**Screening crystals that contain phosphorus for a wanted formation energy**

The task is to find, among 13 crystals that contain phosphorus, a crystal with a formation energy of -0.2837 eV/atom, to within 0.0100 eV/atom, calculating one candidate at a time with MACE-MPA-0 in MACE 0.3.16.

Each candidate's volume per atom is already known from earlier calculations, and the table below lists them:

| candidate | structure | volume per atom (Å³) |
|---|---|---|
| B3AsP2 | Cm | 12.5 |
| BP | zinc blende | 11.6 |
| In7As6P | R3m | 29.2 |
| In8As4P3N | R3m | 26.4 |
| ZnP2 | Pna2_1 | 20.0 |
| Ga3SbP2 | P3m1 | 23.6 |
| Al3Ga3AsP5 | Pmm2 | 21.2 |
| AlIn2AsP2 | Cm | 25.3 |
| Ta3V3AsP5 | Cm | 14.8 |
| GaAlP2 | Cm | 20.9 |
| Fe3NiP2 | Pmn2_1 | 10.8 |
| AlIn4As3P2 | R3m | 27.0 |
| ZrP2 | P6/mmm | 16.7 |

For crystals that contain phosphorus, earlier results show that the volume per atom and the formation energy mostly rise together, with a larger volume per atom going along with a higher formation energy, and that guides the search.

The first calculation is for In8As4P3N, and the result is -0.1376 eV/atom. We're above the target, so we pick Al3Ga3AsP5, whose volume per atom of 21.2 Å³ is smaller. That gives -0.5109 eV/atom. Following a straight line through the last two results lands at a volume per atom near 24.4 Å³. Ga3SbP2, at 23.6 Å³, is the nearest remaining match, and it gives -0.2800 eV/atom. With that result, close to -0.2837 eV/atom, this crystal is the one the search was looking for.